We search 12 crystals of space group Fm-3m for a transverse speed of sound of 4.693 km/s, allowing 0.100 km/s. The transverse speed of sound of each candidate is computed separately with SevenNet-l3i5 in SevenNet 0.13.0. Earlier calculations give the mean nearest-neighbour distance of each candidate:

| candidate | mean nearest-neighbour distance (Å) |
|---|---|
| Cs2ReCl6 | 2.69 |
| Ca2TiMnO6 | 2.06 |
| Ba2ZrNbO6 | 2.25 |
| TiIr7 | 2.73 |
| HfTiPb2O6 | 2.17 |
| Ca2NbAlO6 | 2.07 |
| Ba2HfPbO6 | 2.28 |
| Y6AlGaC2 | 2.64 |
| Rb2WCl6 | 2.67 |
| Ba2TaRuO6 | 2.20 |
| NbAlPb2O6 | 2.13 |
| BaSrNb2O6 | 2.23 |

In earlier results for crystals of space group Fm-3m, the mean nearest-neighbour distance and the transverse speed of sound mostly moved in opposite directions, with a larger mean nearest-neighbour distance matching a lower transverse speed of sound. This informs which candidate comes next.

1. We begin with HfTiPb2O6, which gives 2.529 km/s.
2. The value is short of the target, so we pick Ca2TiMnO6, whose mean nearest-neighbour distance is smaller at 2.06 Å. The calculation gives 4.681 km/s.

With this, the crystal that was looked for is found.